### Screening crystals of space group C2/m by effective hole mass

We search 8 crystals of space group C2/m for an effective hole mass of 1.36 mₑ, allowing 0.07 mₑ. One candidate at a time is calculated with optB88-vdW in VASP. Before these calculations, all structures were relaxed with a different method, PBEsol.

Earlier calculations give the band gap of each candidate:

| candidate | band gap (eV) |
|---|---|
| Ti3SiO8 | 1.49 |
| SrCa3O4 | 3.55 |
| Al2O3 | 4.70 |
| Hf3SiO8 | 2.79 |
| Lu2Sn2O7 | 2.61 |
| Sc3Al2N5 | 0.54 |
| LiCrS2 | 0.84 |
| SiSn3O8 | 1.46 |

Guide for the search: in earlier results for crystals of space group C2/m, a larger band gap mostly came with a larger effective hole mass.

The first candidate is Sc3Al2N5, with an effective hole mass of 0.43 mₑ. This is too low, so the next candidate has a larger band gap: Ti3SiO8, at 1.49 eV. It gives 2.24 mₑ. Linear estimate for the band gap: about 1.03 eV. The nearest remaining candidate, LiCrS2 at 0.84 eV, gives 1.56 mₑ. Outcome of the search: no crystal found. The guiding rule, applied to the data collected, narrows the band gap of the wanted crystal to the range from 0.54 eV to 0.84 eV. No candidate left untried has a band gap inside it. Closest so far: LiCrS2, at 1.56 mₑ.